Data on LaP (rock salt): change in volume per atom versus pressure

This section follows a search for the pressure that brings the change in volume per atom of LaP (rock salt) to -2.35 %, with a tolerance of 0.30 %, based on PBEsol runs in Quantum ESPRESSO 7.5. Runs are available at 2, 4, 6 and 8 GPa and at no other settings, which means the setting in question can only be one of these.

The first run, at 4 GPa, gives -4.59 %.

As the result is too low and the direction of change is not yet known, the next run is placed at 2 GPa, which yields -2.43 %.

Since the value is within the tolerance, the search ends at this run, having used two runs in total.